### Matching a target maximum zone-centre phonon frequency without LO shift within crystals that contain titanium

Goal: among 9 crystals that contain titanium, one with a maximum zone-centre phonon frequency without LO shift of 741.9 cm⁻¹, within 10.0 cm⁻¹. Candidates run one by one with PBE+U in SIESTA. The table gives the mean nearest-neighbour distance of each candidate, taken from earlier calculations.

```
candidate,mean nearest-neighbour distance (Å)
TiO2 (P3_221),1.84
TiSiO4 (F-43m),1.67
TiO2 (P4_2/nmc),1.93
TiSiO4 (Cmmm),1.85
HfTiPb2O6 (Fm-3m),2.18
Ti2GeO6 (C2),1.81
MgTiO3 (R3c),1.94
MgTiO3 (cubic perovskite),2.09
SrTiO3 (cubic perovskite),2.15
```

The choice is guided by earlier results for crystals that contain titanium: where the mean nearest-neighbour distance is larger, the maximum zone-centre phonon frequency without LO shift is mostly lower.

Beginning with TiSiO4 (Cmmm), the result is 829.4 cm⁻¹. To bring the result down, MgTiO3 (R3c) was tried, having a larger mean nearest-neighbour distance of 1.94 Å. It gives 747.5 cm⁻¹. This crystal meets the target of 741.9 cm⁻¹ within tolerance. Search ends.